## Which of the films that contain selenium has the wanted ionisation energy

Target: an ionisation energy of 5.866 eV, within 0.060 eV. Candidates: 12 films that contain selenium. Each is calculated in turn with PBE in CP2K. From earlier calculations, the band gap is known for every candidate:

| candidate | crystal structure | film | band gap (eV) |
|---|---|---|---|
| Zn3Cd2Te3Se2(11-20) | R3m | 4.4 Å | 2.288 |
| CdHgTeSe(11-20) | – | 9 Å, Te at the surface | 1.186 |
| Zn5Te2SeS2(010) | Imm2 | 8.2 Å | 1.484 |
| MgCdSeS(11-20) | R3m | 8.4 Å | 2.170 |
| ZnCdSeS(11-20) | R3m | 6.1 Å | 1.802 |
| LuYSe2F2(11-20) | R-3m | 8.1 Å | 2.226 |
| Cd2SeS(11-20) | R3m | 6.4 Å | 1.625 |
| Pb6SeS5(10-10) | P-3m1 | 7.4 Å | 0.941 |
| Zn4CdSe5(100) | I-4m2 | 8.2 Å | 1.628 |
| AlGaSe3(010) | Cc | 10.3 Å | 1.698 |
| YPbPSe(110) | P4/mmm | 8.9 Å | 0.204 |
| SnPb4Te4Se(11-20) | R3m | 6.9 Å | 0.515 |

Earlier results for films that contain selenium show that those with a larger band gap mostly have a higher ionisation energy. This guides the choice of candidate.

MgCdSeS(11-20) comes first. Its ionisation energy is 6.159 eV. That is too high, so the next candidate has a smaller band gap: ZnCdSeS(11-20), at 1.802 eV. It gives 5.828 eV. This is the crystal that was looked for, so the search ends.